Search over thickness of a film with (10-10) faces for a prescribed electron affinity of AlAgO2 (P6_3/mmc)

We sought the thickness of a film with (10-10) faces at which the electron affinity of AlAgO2 (P6_3/mmc) reaches 3.260 eV, within 0.007 eV, using HSE06 calculations in the unnamed plane-wave code. Runs are available at 5, 7.5, 10 and 12.5 Å and at no other settings.

Starting at 7.5 Å, we obtain 3.376 eV.

Since the first value is above the target and its dependence on the setting is not yet known, a second run at 12.5 Å was made. The result is 3.388 eV.

This moves away from the target. Going in the opposite direction to 5 Å yields 3.256 eV.

With the target of 3.260 eV now matched within the tolerance, the search ends after three runs.

The following table gives every run mentioned above, in the sequence in which the runs were carried out.

```
thickness (Å)  electron affinity (eV)
7.5                             3.376
12.5                            3.388
5                               3.256
```